For Zr3N2O3 (Cmcm), the strain along [001] under uniaxial stress was sought at which the uniaxial stress equalled 2.49 GPa to within 0.30 GPa. The runs used PBEsol in Quantum ESPRESSO. Runs were possible only at the following settings: -1, -0.5, +0.5 and +1 %.

Starting at -1 %, the calculated value was -2.62 GPa. Because more stretching needs more tensile stress, a result that was too low indicated which side to search next. The workflow ran -0.5 % and obtained -1.29 GPa. A linear estimate from the last two runs put the target at about +0.92 %, so the next run was made at the nearest available setting, +1 %. It gave 2.47 GPa. With the result within the tolerance around the target of 2.49 GPa, the search was complete after three runs.